The task is to find the biaxial strain in the (001) plane at which the Debye temperature of B2PN (P-4m2) reaches 1319 K, within 1 K. We answer this with PBEsol calculations in Quantum ESPRESSO. Runs can only be done at the following settings: -1.5, -1, -0.5 and 0 %.

The first setting is −1 %, which gives 1312 K. Since the value is too low and one run gives no direction, we try −0.5 % next, which gives 1304 K. Drawing a straight line through the last two results, the target lies near −1.44 %. The nearest available setting, −1.5 %, gives 1319 K. This is within the tolerance of the target, so the search stops here.